Among 15 crystals that contain strontium, we search for one with a volume per atom of 30.60 Å³ within 0.80 Å³, calculating each candidate separately with TPSS in VASP.

The candidates and their known mean atomic masses are listed in the table.

| candidate | mean atomic mass (u) |
|---|---|
| SrTe (rock salt) | 108 |
| SrSe (rock salt) | 83 |
| SrS (rock salt) | 60 |
| Sr2ZnN2 (I4/mmm) | 54 |
| Sr2ZrHfO6 (I4/m) | 54 |
| SrO (rock salt) | 52 |
| SrZrO3 (R-3c) | 45 |
| SrCd2As2 (P-3m1) | 92 |
| SrRuO3 (cubic perovskite) | 47 |
| SrAl2Si2 (P-3m1) | 40 |
| Sr3Hf2SnO9 (P4/mmm) | 59 |
| Cs2SrV4O12 (P4/mmm) | 39 |
| SrGeO3 (cubic perovskite) | 42 |
| Sr2TiRuO6 (P4/mmm) | 42 |
| SrSnO3 (cubic perovskite) | 51 |

For crystals that contain strontium, earlier results show that a higher mean atomic mass mostly goes with a larger volume per atom, and the choice of candidates followed this trend. For the first candidate, SrO, the result is 17.39 Å³. Because this is too low, we move to a higher mean atomic mass and calculate SrSe, whose mean atomic mass is 83 u. This gives 31.11 Å³. The search stopped here, since this crystal gives the required value within the tolerance.